The search covers 16 crystals of space group P3m1 that contain phosphorus. The goal is a lattice parameter a of 4.0084 Å, within 0.0500 Å. Each candidate is calculated in turn with r2SCAN in VASP. Known beforehand is the mean atomic mass of every candidate:

| candidate | mean atomic mass (u) |
|---|---|
| BAsPN | 32.68 |
| AlIn2AsP2 | 65.58 |
| VMoP2 | 52.21 |
| In2SbP | 95.59 |
| AlGeP | 43.53 |
| GaB2PN2 | 25.06 |
| CaMg2AsP | 38.92 |
| GaIn2SbP2 | 80.51 |
| Al5GaP6 | 32.54 |
| Ta2WMoP4 | 95.70 |
| ZnSiP2 | 38.85 |
| Al4SbAs2P | 51.31 |
| In6Sb2P3N | 86.61 |
| Cd2PI | 95.67 |
| GaIn5As3P3 | 80.13 |
| AlInP2 | 50.94 |

Earlier results for crystals of space group P3m1 that contain phosphorus show that a higher mean atomic mass mostly goes with a larger lattice parameter a. This guides the choice among the candidates.

1. The search starts with BAsPN. The result is 3.1025 Å.
2. The result lies below the target. Next is GaIn2SbP2, with a higher mean atomic mass of 80.51 u. It gives 4.2293 Å.
3. By a straight line through the last two results, the target lies near a mean atomic mass of 71.13 u. AlIn2AsP2 comes closest among the rest (65.58 u) and gives 4.1147 Å.
4. Joining the last two results with a straight line gives a target mean atomic mass of about 51.73 u. Next is Al4SbAs2P, the closest left at 51.31 u. It gives 4.0535 Å.

This is the crystal that was sought. The search ends.